We search 10 films that contain fluorine for an ionisation energy of 5.4 eV. The tolerance is 0.1 eV. Candidates are calculated one at a time with PBEsol+D3(BJ) in SIESTA 5.4.2. The following table lists the mean nearest-neighbour distance of the candidates. All values come from earlier calculations.

\begin{tabular}{lrrr}
\hline
candidate & crystal structure & film & mean nearest-neighbour distance (Å) \\
\hline
LaOF(0001) & R-3m & 20.1 Å & 2.435 \\
LuOF(0001) & R-3m & 18.6 Å & 2.249 \\
LaAgF4(11-20) & R-3m & 4.1 Å & 2.212 \\
RbKF2(001) & – & 11 Å, K at the surface & 2.661 \\
RbAgF2(001) & – & 11 Å, Ag at the surface & 2.477 \\
RbF(001) & – & 11 Å, Rb at the surface & 2.734 \\
SrF2(111) & fluorite & 10.0 Å & 2.469 \\
KSbF6(001) & Fm-3m & 9.0 Å & 2.005 \\
ZnHgF4(100) & Cmmm & 3.5 Å & 2.108 \\
RbLaF4(11-20) & R-3m & 4.2 Å & 2.354 \\
\hline
\end{tabular}

For films that contain fluorine, mean nearest-neighbour distance and ionisation energy tend to move in opposite directions. A larger mean nearest-neighbour distance mostly means a lower ionisation energy. This trend steers the search.

1. First candidate: LuOF(0001), with an ionisation energy of 6.5 eV.
2. The last result is too high. So the next candidate has a larger mean nearest-neighbour distance: SrF2(111), at 2.469 Å. It gives 7.4 eV.
3. This goes against the rule of thumb: SrF2(111) lies further from the target. The mean nearest-neighbour distance alone does not decide the outcome. We go on. We are above the target. We pick a crystal with a larger mean nearest-neighbour distance. That is RbF(001), with 2.734 Å, and it gives 5.4 eV.

This is the crystal we were looking for. Its result matches the target, 5.4 eV.